At which share of Cd replaced by Hg does the mean nearest-neighbour distance of CdS (wurtzite) equal 2.5279 Å, within 0.0010 Å? The question is answered by PBEsol calculations in VASP. The setting can take only the values 0, 25, 50, 75 and 100 %, and no others are available for calculation.

At 50 %, the first run yields 2.5317 Å. This value is too high, and a single run does not show which way to go. A second run is therefore made at 100 %, giving 2.5472 Å. The change moved away from the target. A run on the opposite side, at 25 %, gives 2.5280 Å. This result lies within the tolerance, and the search ended.

All calculations described above are summarized below in chronological order.

| share replaced (%) | mean nearest-neighbour distance (Å) |
|---|---|
| 50 | 2.5317 |
| 100 | 2.5472 |
| 25 | 2.5280 |